The aim was to find, among 8 elemental crystals, one whose minimum optical phonon frequency is 64 cm⁻¹ to within 3 cm⁻¹, calculating candidates one after another with MACE-MPA-0 in MACE. Earlier calculations give the mean nearest-neighbour distance of each candidate, listed below.

| candidate | structure | mean nearest-neighbour distance (Å) |
|---|---|---|
| Au | hcp | 2.9369 |
| In | hcp | 3.3679 |
| Sn | I4_1/amd | 3.0844 |
| Ir | hcp | 2.7265 |
| Al | hcp | 2.8302 |
| Co | P6_3/mmc | 2.4829 |
| Sb | R-3m | 2.9325 |
| Zr | hcp | 3.1957 |

In earlier results for elemental crystals, the minimum optical phonon frequency was mostly lower where the mean nearest-neighbour distance was larger. The search uses this as a guide.

We started with Ir, which gives 100 cm⁻¹. This is too high, so we turned to a crystal with a larger mean nearest-neighbour distance: Sb, whose mean nearest-neighbour distance is 2.9325 Å, gives 124 cm⁻¹. Against the rule of thumb, Sb took the value further from the target, which shows that the mean nearest-neighbour distance alone does not decide the outcome. The search went on. Since the result is too high, we chose In, whose mean nearest-neighbour distance is larger at 3.3679 Å, and obtained 19 cm⁻¹. The last two results, taken on a straight line, call for a mean nearest-neighbour distance near 3.1813 Å, and the best match remaining, Zr with 3.1957 Å, gives 64 cm⁻¹. With this the target of 64 cm⁻¹ is met within the tolerance, and this crystal is the answer.